Which biaxial strain in the (0001) plane yields the wanted strain normal to the plane for SiGe3 (P3m1)

Task: find the biaxial strain in the (0001) plane at which the strain normal to the plane of SiGe3 (P3m1) reaches -0.511 %, within 0.050 %. Calculations with LDA in VASP 6.6.1 answer this. The available settings are -1.5, -0.75, +0.75 and +1.5 %, and nothing in between can be run.

A first calculation at +0.75 % returns -0.250 %. Because a crystal that is stretched in a plane usually gets thinner across it, a value that is too high calls for a move toward +1.5 %. There the result is -0.523 %.

Close enough to -0.511 %. The search stops after two runs. Between the runs, exactly -0.511 % would fall near +1.467 %.